What pressure gives PbS (rock salt) the density we are after

To find the pressure at which PbS (rock salt) has a density of 7.17 g/cm³ (within 0.03 g/cm³), I did a series of PBE runs with the unnamed plane-wave code. The set-up only allows runs at -2, -1, 0, 0.3, 0.7, 1.5 and 3 GPa, so I can't check any intermediate values.

Starting at 0 GPa, I obtained 7.32 g/cm³.
So far the value had come out too high. As pressure raises the density, the sensible next step was −1 GPa, and that run gave 7.18 g/cm³.
That falls within the tolerance, so no further runs were needed.